**Selecting one of the crystals that contain zirconium by its mean nearest-neighbour distance**

Which of 10 crystals that contain zirconium has a mean nearest-neighbour distance of 2.25 Å, within 0.02 Å? The mean nearest-neighbour distance is calculated for one candidate at a time with MACE-MPA-0 in MACE. Already available for all candidates is the mean atomic mass, listed here:

| candidate | structure | mean atomic mass (u) |
|---|---|---|
| BaSrZrNbO6 | Pmmm | 50.51 |
| ZrHfPdPtSi2 | Pmc2_1 | 104.56 |
| Zr5Si3 | P6_3/mcm | 67.55 |
| Zr3Hf2N5 | C2/m | 70.07 |
| Ba2ZrTiO6 | Amm2 | 50.97 |
| ZrHfIrP | Pm | 123.23 |
| Zr2Ti3N5 | R-3m | 39.61 |
| SrZrHfSnO6 | R3m | 57.20 |
| Zr2HfGeO8 | C222 | 46.80 |
| ZrSiO4 | Pmma | 30.55 |

For crystals that contain zirconium, earlier results suggest that the mean nearest-neighbour distance is mostly larger where the mean atomic mass is higher. The choice of candidates follows this trend. The calculation for ZrSiO4, the first candidate, gives 1.74 Å. The result is below the target. The next candidate, Zr3Hf2N5, has a higher mean atomic mass of 70.07 u and gives 2.26 Å. This crystal is the one that was looked for, so the search ends after two runs.